At which strain along [111] under uniaxial stress does the mean nearest-neighbour distance of SrSnO3 (cubic perovskite) come to 2.209 Å? The tolerance is 0.001 Å. Runs are done with PBE in GPAW. The available settings are -2, -1, 0, +1 and +2 %. No others can be run.

Run 1, at 0 %: 2.220 Å. The result is too high. From physics, stretching a crystal usually moves its atoms apart. That points to -2 % as the next setting. -2 % gives 2.209 Å. The value is within the tolerance. The target was 2.209 Å. Runs made: two runs.